Using PBE in SIESTA 5.4.2, we looked for the strain along [100] under uniaxial stress at which the volume per atom of HfMoP2 (Imm2) equals 16.05 Å³ to within 0.01 Å³. Only the settings -3.6, -2.4, -1.2 and 0 % are available for runs, so the search is limited to these.

Starting from -2.4 %, the result is 16.12 Å³. Our current value is too high. Physics points the way here: stretching a crystal usually gives it more volume. Following that, we moved to -3.6 % and obtained 16.05 Å³. This meets the tolerance, and the search is finished.